We want to find the strain along [001] under uniaxial stress at which the minimum direct gap of In2TeS (Fmmm) reaches 0.17 eV, within 0.01 eV. To answer this, we run r2SCAN calculations in the unnamed plane-wave code. We are restricted here to a fixed set of settings, namely -0.8, 0, +0.8 and +1.6 %.

At 0 %, the first calculation yields 0.21 eV. Since the result is too high and one run does not show which way to move, a second run follows at -0.8 %. It yields 0.17 eV. With this, the target of 0.17 eV is met within the tolerance, and we stop.